At which pressure does the electronic permittivity of MgZn2O3 (P-3m1) reach 4.416, within 0.008? We answer this with PBE calculations in the unnamed plane-wave code. Runs can be performed at 0, 3, 6, 9 and 12 GPa, but not at any intermediate setting.

A first run at 12 GPa gives 4.392.

Our first choice was an extreme setting, and its result was too low. All remaining candidates therefore lie on one side, and 9 GPa comes next, with a result of 4.431. Between the neighbouring settings 9 GPa and 12 GPa the result passes through 4.416, yet neither run falls within the tolerance. Of the two, 9 GPa is closer, giving 4.431. Interpolating linearly, we expect the target at roughly 10.2 GPa.